Which of 12 crystals that contain fluorine has a density of 6.11 g/cm³, to within 0.40 g/cm³? To answer this, the density is calculated for individual candidates in turn, using PBE in VASP 6.6.1. The mean atomic mass of each candidate is already known and is listed below.

| candidate | structure | mean atomic mass (u) |
|---|---|---|
| SiF5 | I4/m | 20.5 |
| BiF2 | I4/mmm | 82.3 |
| TaCl2F | Cmmm | 67.7 |
| ScWF | P-6m2 | 82.6 |
| GaF | CsCl type | 44.4 |
| Na3F2 | R-3m | 21.4 |
| B2F | antifluorite | 13.5 |
| Y3Si2F | P6mm | 57.0 |
| Li3F2 | C2 | 11.8 |
| Lu3PbF | Pm-3m | 150.2 |
| HfTa4F | P6/mmm | 153.5 |
| CrF | P4/mmm | 35.5 |

Within crystals that contain fluorine, earlier results show a higher density for most of those with a higher mean atomic mass. This serves as a guide in choosing among the candidates.

1. The search begins with ScWF. Its density is calculated as 8.06 g/cm³.
2. With the result too high, a candidate with a lower mean atomic mass is selected, namely Y3Si2F at 57.0 u. It yields 3.31 g/cm³.
3. The linear estimate based on the last two results corresponds to a mean atomic mass of approximately 72.1 u. The next candidate is therefore TaCl2F, with 67.7 u, which gives 6.04 g/cm³.

The crystal sought has thus been found after three runs.